We want the density of TaWMo2C4 (P-6m2) at 10.21 g/cm³, within 0.01 g/cm³. Calculations with PET-OMat-S in UPET tell us which strain along [1-100] under uniaxial stress achieves this. Runs are available at -3, -1.5, 0, +1.5 and +3 % and at no other setting, so the answer must be one of these.

The first run, at 0 %, gives 10.13 g/cm³. The last value is too low, and stretching a crystal usually lowers its density. So we step to -1.5 %, where the calculation returns 10.16 g/cm³.

A linear estimate from the last two runs points to about -4.0 %. We run at -3 %, the closest setting we have, and get 10.21 g/cm³. We are now within the tolerance, so no further run is needed. The search takes three runs in total.